## Finding the thickness of a film with (100) faces that sets the ionisation energy of Si2CN4 (Aea2)

This search finds the thickness of a film with (100) faces for which the ionisation energy of Si2CN4 (Aea2) equals 6.836 eV within 0.005 eV. Calculations: LDA, SIESTA 5.4.2. Geometries were taken from an earlier relaxation with PBEsol. The search is limited to 5.5, 8.3, 11 and 13.8 Å. Runs at other settings are not possible.

First run: 8.3 Å, giving 6.753 eV.

The result is below the target. A single run cannot tell the direction, so the next one is at 13.8 Å. It gives 6.839 eV.

That matches 6.836 eV within the tolerance, and the search is done.